The aim is a minimum direct gap of 2.175 eV (tolerance 0.009 eV) for AlGa5N6 (P3m1), to be reached by varying the biaxial strain in the (0001) plane. Calculations use vdW-DF-cx in Quantum ESPRESSO. These calculations start from structures relaxed with PBEsol. The accessible settings are restricted to -2.4, -1.2, 0, +1.2 and +2.4 %.

At +2.4 %, the initial calculation yields 1.897 eV. The opening run at the edge of the range produced a value that is too low. With one side excluded, the search continues at +1.2 %, which yields 2.074 eV. A linear estimate from the last two points places the target near +0.5 %. We run the closest setting, 0 %, and obtain 2.148 eV. The step was too small, though correctly directed. The next run, at -1.2 %, gives 2.193 eV. The target of 2.175 eV is bracketed by the neighbouring settings -1.2 % and 0 %, and no setting lies in between. Of the two, -1.2 % comes closer with 2.193 eV, still outside the tolerance. Linear interpolation suggests about -0.7 %.